Among 11 crystals of space group Pm-3m, we look for a Young's modulus of 68 GPa, within 6 GPa. The Young's modulus of each candidate is calculated in turn, with PET-OMAD-S in UPET 0.3.1.

From earlier calculations we already know the mean nearest-neighbour distance of every candidate. These values are collected in the following table.

```
candidate  mean nearest-neighbour distance (Å)
Na4BrCl3                                  2.85
Y4As3P                                    2.86
CaPb3Se4                                  3.03
Mg4SeO3                                   2.33
La4PTe3                                   3.15
LaPb3S4                                   2.95
Sc4BiSb3                                  2.92
Cs3RbBr4                                  3.56
Sr3CaSe4                                  3.06
YAl3N4                                    2.17
CaPb3S4                                   2.92
```

Among crystals of space group Pm-3m, a larger mean nearest-neighbour distance has mostly gone with a lower Young's modulus in earlier results. This tells us where to look first.

1. Our first calculation is for YAl3N4, with a result of 382 GPa.
2. The result is above the target, so the next candidate should have a larger mean nearest-neighbour distance. We take La4PTe3, whose mean nearest-neighbour distance is 3.15 Å, and get 39 GPa.
3. A linear estimate from the last two results points to a mean nearest-neighbour distance near 3.07 Å. The closest remaining candidate is Sr3CaSe4 (3.06 Å), which gives 72 GPa.

That is within the tolerance, so this crystal is the one we wanted.